The question is which biaxial strain in the (001) plane gives LaB3O6 (C2/c) a minimum direct gap of 4.95 eV, with a tolerance of 0.01 eV. Runs with PBEsol in VASP settle it. The setting must come from the list -1.2, 0, +1.2 and +2.4 %, as these are the only values at which a run is possible.

We start the search at 0 %, which gives 5.03 eV.

The result lies above the target. Since a single run does not show the direction, we try +1.2 % next and obtain 4.95 eV.

Here the result reaches the target of 4.95 eV within the tolerance, and the search ends.